Question: at which biaxial strain in its plane does the minimum direct gap of As4Se3S3 (single layer) reach 1.096 eV, within 0.005 eV? We answer this with PBE calculations in GPAW. The list of possible settings is fixed: -1, 0, +1 and +2 %. Runs at other settings are not possible.

At +2 %, the first calculation gives 0.993 eV. The opening run used one end of the settings. Its value is below what we want. Only the settings on one side can help now. With +1 %, the result is 1.047 eV.

A straight line through the last two runs reaches the target at about +0.1 %. The nearest available setting is 0 %, which gives 1.087 eV. We moved in the right direction but fell short. So we go on to −1 %. The result is 1.110 eV. −1 % and 0 % are neighbours among the available settings. Their results bracket the target of 1.096 eV. Neither result is close enough. The better of the two is 0 %, which gives 1.087 eV. On a straight line between them, the target would sit at about −0.4 %.

Here is the full list of runs. The order is the order in which they were made.

```
strain (%)  minimum direct gap (eV)
2                             0.993
1                             1.047
0                             1.087
−1                            1.110
```